Among 13 crystals of space group Pmm2, which one has an electronic permittivity of 5.748, to within 0.200? Candidates are calculated one after the other with PBE in VASP. The minimum direct gap of each candidate is known from earlier calculations and is listed below.

```
candidate   minimum direct gap (eV)
Ca2TiSnO6                      3.23
MgZnSeS                        1.97
BaTi2PbO6                      2.64
BC2N                           1.88
Na2TaNbO6                      2.16
K2TaNbO6                       2.12
Al3Ga3AsP5                     1.53
Mg2HfTiO6                      3.10
Al3GaAs2P2                     1.48
Ca2TaBiO6                      2.11
HfTiSn2O6                      1.61
BaSrHfTiO6                     2.54
Mg2ScTaO6                      2.83
```

Previous calculations on crystals of space group Pmm2 show a tendency for the electronic permittivity to be lower when the minimum direct gap is larger. This tendency informs the choice of the next candidate. The search begins with BaSrHfTiO6. Its electronic permittivity is calculated to be 5.016. Since the result falls short of the target, the next candidate should have a smaller minimum direct gap. Na2TaNbO6, at 2.16 eV, is selected and yields 5.175. Being below the target, this result points to a crystal with a smaller minimum direct gap. MgZnSeS, whose minimum direct gap is 1.97 eV, gives 5.357. The straight line through the two latest results reaches the target at a minimum direct gap near 1.56 eV. Al3Ga3AsP5, whose minimum direct gap of 1.53 eV is the closest among those left, gives 9.717. Fitting a straight line to the last two points gives a minimum direct gap of roughly 1.93 eV for the target. Among the candidates left, BC2N, with 1.88 eV, is closest. Its result is 5.772. This is the crystal that was sought, and the search concludes here.